The biaxial strain in the (001) plane is sought at which YScSi2O7 (C2) has an in-plane stress of 1.719 GPa (tolerance 0.300 GPa). Runs are done with PBE in VASP. The search is confined to -1.5, -0.75, +0.75 and +1.5 %, since runs are possible at these settings only.

At −0.75 %, the first calculation yields −1.650 GPa.

Status: the value is too low. It is known that more stretching needs more tensile stress. Setting +1.5 % lies on the side this indicates, and its result is 3.163 GPa.

The last two runs, joined by a straight line, point to roughly +0.82 %. Run at +0.75 %: 1.605 GPa.

This is within tolerance of the target, and the search ends.